For Cr2Mo2C3 (C2/m), the strain along [010] under uniaxial stress is sought at which the transverse strain comes to -0.22 %, within 0.04 %. Each run is a calculation with r2SCAN in VASP. The set of settings at which calculations were possible is limited to -1.5, -0.75, +0.75 and +1.5 %.

Calculated at +1.5 %, the value is -0.40 %. Given that the present result is too low, and given that a crystal that is stretched in one direction usually shrinks across it, the appropriate next setting is +0.75 %. It gives -0.20 %. This lies within the tolerance around the target of -0.22 %, and the search ends after two runs. An interpolation between the runs places the exact value of -0.22 % at approximately +0.825 %.